Locating a desired electron affinity among films with (10-10) faces

Which of 9 films with (10-10) faces comes to an electron affinity of 2.523 eV, within 0.090 eV? Calculations with HSE06 in VASP, made one candidate at a time, answer this. Before these calculations, I relaxed the crystal structures with r2SCAN.

I list below the band gap of the candidates, as known from earlier calculations.

| candidate | crystal structure | film | band gap (eV) |
|---|---|---|---|
| SiC(10-10) | wurtzite | 8.0 Å, H-capped | 4.0 |
| HgTe(10-10) | wurtzite | 15.9 Å | 0.7 |
| CdCN2(10-10) | R-3m | 6.1 Å | 1.6 |
| GaSb(10-10) | wurtzite | 14.9 Å | 1.0 |
| CdS(10-10) | wurtzite | 10.7 Å | 2.5 |
| Cs2ScCoBr6(10-10) | P-3m1 | 13.1 Å | 2.1 |
| MgTe(10-10) | NiAs type | 14.5 Å | 1.9 |
| AlInCu2O4(10-10) | P-3m1 | 13.3 Å | 1.7 |
| Li2SnF6(10-10) | P-31m | 17.5 Å | 7.8 |

For films with (10-10) faces, earlier results indicate that the electron affinity is mostly smaller where the band gap is larger. I chose the candidates accordingly.

I began with MgTe(10-10), which gave 4.189 eV. This is too high, so I turned to a crystal with a larger band gap: SiC(10-10), whose band gap is 4.0 eV. It gave 1.627 eV. I estimated the required band gap at about 3.3 eV with a straight line through the last two points. CdS(10-10), at 2.5 eV, was the closest match left and gave 4.092 eV. The search ended without a match. From the results so far and the rule that guided the search, the wanted crystal should have a band gap between 2.5 eV and 4.0 eV, yet none of the untried candidates falls in that range. The closest result was that of SiC(10-10), at 1.627 eV.